**ScN (rock salt): setting the mean nearest-neighbour distance by changing the strain along [110] under uniaxial stress**

At which strain along [110] under uniaxial stress does the mean nearest-neighbour distance of ScN (rock salt) reach 2.2351 Å, within 0.0020 Å? Calculations with PET-OMat-S in UPET answer this. Only the values -3.6, -2.4, -1.2 and 0 % can be sampled in the calculations.

A first run at 0 % yields 2.2590 Å. The last value was too high. It is known that stretching a crystal usually moves its atoms apart. This points to -1.2 % as the next setting. The run gave 2.2473 Å. A straight line through the last two runs reaches the target at about -2.5 %. The nearest available setting is -2.4 %, which gives 2.2361 Å. The result is within the tolerance, so the search stops. In total we made three runs.